For AlGaO3 (Cm), the band gap depends on the strain along [001] under uniaxial stress. We look for the setting that gives 3.91 eV, within 0.01 eV, using r2SCAN in the unnamed plane-wave code. The crystal structures were relaxed beforehand with PBEsol, a different method from the one used for these values. Runs can only be made at -0.8, 0, +0.8 and +1.6 %.

Our first run is at +1.6 %. It yields 3.85 eV. The opening run, at one extreme of the settings, fell short of the target. Because of this, only settings on one side are left. We try +0.8 % next and obtain 3.88 eV. Drawing a straight line through the last two results, we expect the target near 0.00 %. We run at 0 %, the closest setting available, and obtain 3.91 eV. This is within the tolerance of the target, so the search ends after three runs.